The task is to find the biaxial strain in the (001) plane at which Zr3Hf3SiC2N3 (Cm) has a volume per atom of 13.07 Å³, to within 0.02 Å³. The calculations use PBEsol in VASP 6.6.1. The data set covers the settings -0.8, 0, +0.8 and +1.6 % and no others.

Run one is made at −0.8 %. It gives 12.94 Å³. The value so far is too low. Since stretching a crystal usually gives it more volume, the next setting to try is 0 %, which gives 13.07 Å³. That result is close enough to the target of 13.07 Å³, and no further runs are needed.